The question here is which of 14 crystals that contain sodium has a band gap of 3.617 eV, to within 0.300 eV. I calculated the band gap of the candidates one after another with r2SCAN, using the unnamed code. Table 1 lists the formation energy of each candidate, taken from earlier calculations.

| candidate | structure | formation energy (eV/atom) |
|---|---|---|
| NaScBi2Sb2 | Pm | -0.36 |
| Na3CrF6 | P-31c | -3.09 |
| NaMgF3 | Cmcm | -3.48 |
| NaCrSe2 | R-3m | -1.10 |
| RbNaCuBr4 | I-4m2 | -1.22 |
| NaLi3H4 | Pm-3m | -0.37 |
| NaSnP | P6_3mc | -0.40 |
| NaLi2Lu3Rh3Sb3 | Imm2 | -0.81 |
| NaLaZr2O6 | P4/mmm | -3.43 |
| NaAgTe | P4/nmm | -0.66 |
| NaHgP | P6_3mc | -0.26 |
| K2NaAlF6 | Fm-3m | -3.47 |
| Na2La2Ti3O10 | I4/mmm | -3.30 |
| NaLiS2 | P3m1 | -1.02 |

I chose candidates using a trend seen in earlier results for crystals that contain sodium: those with a higher formation energy mostly have a smaller band gap.

The first candidate was Na2La2Ti3O10, for which I obtained a band gap of 2.589 eV. That is too low. Moving to a lower formation energy, I calculated NaMgF3, whose formation energy is -3.48 eV/atom, and found 7.914 eV. Since the result is above the target, the next candidate was NaLaZr2O6, with a higher formation energy of -3.43 eV/atom. This gave 3.727 eV. This crystal is therefore the one I was looking for.